### The mean nearest-neighbour distance of Hf3Ti2NbC6 (C2/m) as a function of biaxial strain in the (001) plane

The aim was to find the biaxial strain in the (001) plane at which the mean nearest-neighbour distance of Hf3Ti2NbC6 (C2/m) came to 2.233 Å, within 0.001 Å. The runs used PBE in VASP 6.6.1. Only a fixed set of settings was available for the simulations: -0.5, 0, +0.5 and +1 %.

The first run, at 0 %, gave 2.239 Å. With the current value too high, the search drew on a basic fact: stretching a crystal usually moves its atoms apart. Following it, the next run was made at -0.5 % and gave 2.233 Å. With that, the target of 2.233 Å was met, and the search stopped.